### Finding the strain along [11-20] under uniaxial stress at which YHSe (P-6m2) reaches a target volume per atom

We look for the strain along [11-20] under uniaxial stress that brings the volume per atom of YHSe (P-6m2) to 15.27 Å³ (tolerance 0.02 Å³), using PET-OMAD-S+D3(BJ) in UPET. Runs are possible only at -2.4, -1.2, 0, +1.2 and +2.4 %.

The first run, at 0 %, gives 15.39 Å³. With the value too high, the search turns to -2.4 %, because stretching a crystal usually gives it more volume. The run gives 15.15 Å³. The last two runs, joined by a straight line, point to about -1.2 %. The next run, at -1.2 %, the nearest available setting, gives 15.26 Å³. The result is close enough to the target of 15.27 Å³. The search stops here.